Which biaxial strain in its plane brings the mean nearest-neighbour distance of PtSnSe4 (single layer) to a set value

For PtSnSe4 (single layer), the mean nearest-neighbour distance is to be brought to 2.544 Å, within 0.001 Å, by choosing the biaxial strain in its plane. Calculations with PBEsol in VASP at different settings settle the question. Calculations are available only at 0, +0.75, +1.5 and +2.25 %, so the answer has to be chosen from among these settings.

A first calculation at 0 % yields 2.539 Å.

The result up to now is too low. It is known that stretching a crystal usually moves its atoms apart, so the setting should be changed in that sense, and we therefore try +0.75 %, obtaining 2.544 Å.

The result agrees with 2.544 Å to within the tolerance, and no further runs are needed.